The goal is an elastic constant C11 of 190 GPa, within 4 GPa, and the candidates are 9 crystals of space group I-4m2. Calculations with PET-OMat-S in UPET are done for one candidate at a time. The table below lists the mean nearest-neighbour distance of every candidate, taken from earlier calculations.

| candidate | mean nearest-neighbour distance (Å) |
|---|---|
| ZrFePdSi2 | 2.463 |
| MgCd4O5 | 2.165 |
| CaFeCoBi2 | 2.827 |
| Al2GaSbAs2 | 2.535 |
| Si7Pb3 | 2.528 |
| CeFeCoGe2 | 2.508 |
| Zn2CdSeS2 | 2.431 |
| Al2GaAsN2 | 2.042 |
| Al2Ga2InP5 | 2.408 |

Since earlier results for crystals of space group I-4m2 mostly pair a larger mean nearest-neighbour distance with a lower elastic constant C11, the mean nearest-neighbour distance of each candidate serves as a guide to its elastic constant C11.

1. The search begins with ZrFePdSi2. Its elastic constant C11 is 235 GPa.
2. This is too high, so the next candidate has a larger mean nearest-neighbour distance: Si7Pb3, whose mean nearest-neighbour distance is 2.528 Å. It gives 85 GPa.
3. A linear estimate puts the target at a mean nearest-neighbour distance of about 2.482 Å. Of the remaining crystals, CeFeCoGe2 comes closest with 2.508 Å, and its calculation gives 192 GPa.

That value is close enough to 190 GPa, so this crystal is the one sought, found after three runs.